# A target maximum zone-centre phonon frequency without LO shift among crystals that contain indium

We search 12 crystals that contain indium for a maximum zone-centre phonon frequency without LO shift of 388.4 cm⁻¹, within 20.0 cm⁻¹, calculating one candidate after another with SevenNet-0 as implemented in SevenNet. The candidates and their known mean atomic mass are as follows.

| candidate | structure | mean atomic mass (u) |
|---|---|---|
| Al5InAs6 | Pmm2 | 58.3 |
| ScGaInN3 | P3m1 | 45.3 |
| LiMn6In3Sb3 | P-6m2 | 80.5 |
| AlInCu2O4 | P2/m | 41.6 |
| InNiCuAg | Pmmm | 86.2 |
| Zn2In2O5 | P6_3/mmc | 48.9 |
| AlGa3In2P6 | P3m1 | 54.3 |
| InCuSeS | Cc | 72.3 |
| LuAlIn2O6 | P4/mmm | 52.8 |
| Al3InSb2P2 | R3m | 62.7 |
| In2Co | I4/mmm | 96.2 |
| Sc2GaInO6 | Cm | 37.0 |

For crystals that contain indium, a higher mean atomic mass has mostly gone along with a lower maximum zone-centre phonon frequency without LO shift in earlier results. That trend guides which candidate to try. The search opens with InNiCuAg, and its maximum zone-centre phonon frequency without LO shift is 195.8 cm⁻¹. With the result below the target, we try InCuSeS, whose mean atomic mass of 72.3 u is lower. Its result is 263.6 cm⁻¹. The last two results, joined by a straight line, suggest a mean atomic mass of about 46.7 u. The closest remaining match is ScGaInN3, with 45.3 u, giving 547.2 cm⁻¹. A linear estimate from the last two results points to a mean atomic mass near 60.4 u. The nearest remaining candidate is Al5InAs6, at 58.3 u, which yields 333.0 cm⁻¹. From a linear estimate based on the last two results, the target lies at a mean atomic mass of about 54.9 u. Among those left, AlGa3In2P6 is nearest (54.3 u) and gives 384.4 cm⁻¹. So this crystal is the one sought, found in five runs.